Which of the 10 crystals that contain silicon has a volume per atom of 11.306 Å³, within 0.300 Å³? To answer this, candidates were calculated one after another with TPSS in VASP.

The following table gives the known mean atomic mass of each candidate.

```
candidate    structure  mean atomic mass (u)
NiSi              Pmmn                  43.4
SiSn             P-6m2                  73.4
SiC           wurtzite                  20.0
PdPtSiGe        P2_1/m                 100.6
TiSi2C3         P6_3mc                  23.3
HfSi              Cmmm                 103.3
Ti2PdPtSi4          Pm                  63.7
VW3Si4Ge4         Imm2                  83.8
Si3N4            I-43d                  20.0
NiPd3Si2Ge2         Pm                  72.4
```

For crystals that contain silicon, previous calculations indicate that those with a higher mean atomic mass mostly also have a larger volume per atom, and the next candidate was chosen on this basis.

Si3N4 was calculated first, with a volume per atom of 9.658 Å³. With the result below the target, the search moved to TiSi2C3, whose mean atomic mass is higher at 23.3 u, and obtained 11.311 Å³. This crystal thus satisfies the target of 11.306 Å³ and concludes the search.